Goal: among 13 films that contain tellurium, one with an ionisation energy of 4.78 eV, within 0.04 eV. The ionisation energy is calculated per candidate with PBE in CP2K. These calculations start from structures relaxed with PBEsol. Known values of the band gap from earlier calculations are given for all candidates in the table below.

```
candidate          crystal structure    film  band gap (eV)
Zn2CdTe3(100)                  I-4m2   8.8 Å          1.682
Ge4SnTe4Se(11-20)                R3m   6.3 Å          0.448
GeSnTe2(010)                      Cm   8.6 Å          0.509
Hg5TeSe2S2(100)                 Imm2   4.3 Å          0.919
Sn4Pb2Te3Se3(110)               P2/m  11.3 Å          0.232
Zn5Te3Se2(11-20)                 R3m   6.3 Å          1.675
BaLiTeF(100)                  P4/nmm   6.7 Å          1.610
GeSn2Te2S(11-20)                P3m1   6.3 Å          0.349
Cd5Te2SeS2(11-20)                R3m   6.5 Å          1.593
Pb5TeSe4(100)                   C2/m  18.9 Å          0.524
Sc2Sb2Te5Se(010)                  Cm   4.0 Å          0.948
Cd2SnTeSe2(11-20)               P3m1   4.2 Å          2.005
LiScTe4(001)                  P2_1/c   7.0 Å          0.592
```

For films that contain tellurium, earlier results link a larger band gap to a higher ionisation energy in most cases. The choice of candidates follows this rule. We start with Cd2SnTeSe2(11-20) and obtain an ionisation energy of 5.35 eV. Since the value is above the target, the next choice is Sc2Sb2Te5Se(010), whose band gap is smaller at 0.948 eV. The result is 4.94 eV. A straight line through the last two results puts the target at a band gap of about 0.536 eV. Of those left, Pb5TeSe4(100) comes nearest (0.524 eV), and it gives 4.38 eV. The last two results, joined by a straight line, point to a band gap near 0.827 eV. Running Hg5TeSe2S2(100), whose band gap of 0.919 eV is the nearest among those left, gives 5.11 eV. Drawing a straight line through the last two results gives a band gap of about 0.740 eV for the target. Next, then, is LiScTe4(001) (0.592 eV), with 4.78 eV. The result matches the target of 4.78 eV, so this is the crystal sought. The search ends after five runs.